We search 10 molybdenum vacancies for a defect formation energy of 6.950 eV, allowing 0.070 eV either way. One candidate at a time, the defect formation energy is calculated with PBE+D3(BJ) in GPAW.

Earlier calculations give us a starting point: the maximum shift of a host atom of each candidate, shown in the table below.

| candidate | crystal structure | defect | max. shift of a host atom (Å) |
|---|---|---|---|
| TaMoS4 | P-6m2 | Mo vacancy, cell of 23 atoms | 0.057 |
| ZrMo3S8 | Pmm2 | Mo vacancy (site 2 of 3), cell of 23 atoms | 0.109 |
| Mo4SeS7 | Pm | Mo vacancy (site 1 of 4), cell of 23 atoms | 0.498 |
| W2Mo2Se3S5 | P3m1 | Mo vacancy (site 1 of 2), cell of 35 atoms | 0.133 |
| NbMo3S8 | P-6m2 | Mo vacancy (site 1 of 2), cell of 35 atoms | 0.109 |
| WMo3S8 | Pmm2 | Mo vacancy (site 1 of 3), cell of 23 atoms | 0.029 |
| WMoSe4 | P-6m2 | Mo vacancy, cell of 23 atoms | 0.069 |
| VMoSe2S2 | P-6m2 | Mo vacancy, cell of 23 atoms | 0.047 |
| Mo2Se3S | P3m1 | Mo vacancy (next to 3 S and 3 Se), cell of 23 atoms | 0.111 |
| Mo2TeS3 | P3m1 | Mo vacancy (next to 3 S and 3 Te), cell of 23 atoms | 0.140 |

We can use what earlier results tell us about molybdenum vacancies. In these, the ones with a larger maximum shift of a host atom mostly have a lower defect formation energy, and this steers the search. Starting with the Mo vacancy in Mo2TeS3, we find a defect formation energy of 3.972 eV. The value lies below the target, so we turn to the Mo vacancy in VMoSe2S2, whose maximum shift of a host atom of 0.047 Å is smaller. It comes out at 6.841 eV. Drawing a straight line through the last two results, we expect the target near a maximum shift of a host atom of 0.043 Å. The closest remaining candidate is the Mo vacancy in WMo3S8, at 0.029 Å, which gives 6.925 eV. With that, this crystal meets the target of 6.950 eV, and no further candidates need checking.